Task: find the biaxial strain in the (100) plane at which HfSnO4 (Cmmm) has a band gap of 1.92 eV ± 0.01 eV, using AM05 in SIESTA. The available settings are -0.8, 0, +0.8 and +1.6 %, and no others.

The first run, at +0.8 %, gives 1.84 eV. That is too low, and one run does not show which way to go, so a second run follows at 0 %: 1.93 eV.

That meets the target 1.92 eV within the tolerance. Search complete after two runs. Exactly 1.92 eV would require about +0.089 %, by interpolation between the runs.